### Finding the biaxial strain in the (100) plane that gives Si4Ge3Sn (Pm) a target volume per atom

This search looks for the biaxial strain in the (100) plane that brings the volume per atom of Si4Ge3Sn (Pm) to 24.014 Å³ within 0.050 Å³, using tblite 0.8.0 with GFN1-xTB. You can choose from -1.5, -0.75, 0, +0.75 and +1.5 %. Other settings cannot be run.

The first run, at 0 %, gives 23.733 Å³. The current result is too low. It is known that stretching a crystal usually gives it more volume, so the search continues with +1.5 %. This gives 24.246 Å³. Drawing a straight line through the last two points puts the target near +0.82 %. We run at +0.75 %, the closest setting we can use, and get 23.985 Å³. The run at +0.75 % gives 23.985 Å³, which is close enough to 24.014 Å³. That completes the search in three runs.